At which share of Ca replaced by Zn does the lattice parameter a of CaTe (NiAs type) come to 4.0608 Å, within 0.0200 Å? This was answered with r2SCAN calculations in VASP. Runs were possible only at 0, 33.3, 50, 83.3 and 100 %.

The first run, at 0 %, gave 4.4599 Å. Since the opening run sat at the edge of the available settings and came out too high, only one direction was left to search. 33.3 % followed and returned 4.3615 Å. The value approached the target without reaching it, so 50 % was tried next. It returned 4.3121 Å.

Since the last step had not gone far enough, the search continued to 83.3 %, which gave 4.1308 Å. From a straight line through the last two points, the target lay at about 96 %. A run at the nearest available setting, 100 %, returned 4.0630 Å. That met the target of 4.0608 Å within the tolerance, which closed the search.